At which share of Ti replaced by Ta does the lattice parameter b of Ti2Si3Ge (C2) reach 8.4297 Å, within 0.0100 Å? Calculations with PBE in the unnamed plane-wave code answer this. We can run at 0, 25, 50, 75 and 100 %. No other settings are possible.

We start at 25 %. The result is 8.3838 Å.
Too low so far. To find the direction, we try 50 %. The result is 8.4241 Å.
The result lies within the tolerance. No further runs are needed.